Using PET-OMat-S+D3(BJ) in UPET 0.3.1, we searched among 17 crystals that contain selenium for one whose mean nearest-neighbour distance is 2.94 Å, allowing a deviation of 0.02 Å, and calculated the candidates one by one.

For each candidate we already had the mean atomic mass, as shown in the following table.

```
candidate    structure  mean atomic mass (u)
GaInSeS           P3m1                    74
Pt4SeS7           P3m1                    90
ZnCu2GeSe4         I-4                    73
Ga4Se3S            R3m                    68
Hg2SeS          Pmn2_1                   128
Sn4Se3S5          P3m1                    73
GaIn5Se5S           Cm                    89
In4Bi2Te8Se         Cm                   132
Al2TeSe            R3m                    65
Ga4SeS3          P-6m2                    57
SnSeS               Pm                    77
MgZn2Te2Se        Imm2                    82
Bi2Se2S           R-3m                   122
ZnCdSe2         Pmc2_1                    84
Sn3Se4S2            Cm                    82
BaSe3          P-42_1m                    94
Cu2SeSO8          Amm2                    31
```

Earlier results for crystals that contain selenium show that those with a higher mean atomic mass mostly also have a larger mean nearest-neighbour distance, and this was used to guide the choice of candidates.

The search opened with BaSe3, which gave 2.65 Å. Since the value lay below the target, the next candidate was Bi2Se2S, which has a higher mean atomic mass of 122 u, and its calculation returned 2.88 Å. From a linear estimate based on the last two results we expected the target near a mean atomic mass of 129 u, so we took Hg2SeS, the closest remaining candidate at 128 u, and obtained 2.59 Å. The result for Hg2SeS moved away from the target, contrary to the rule of thumb, so the mean atomic mass is evidently not all that counts. We continued the search from there. With the value below the target, we moved to In4Bi2Te8Se, whose mean atomic mass of 132 u is higher, and found 2.93 Å. That matches the target of 2.94 Å, and the search was complete.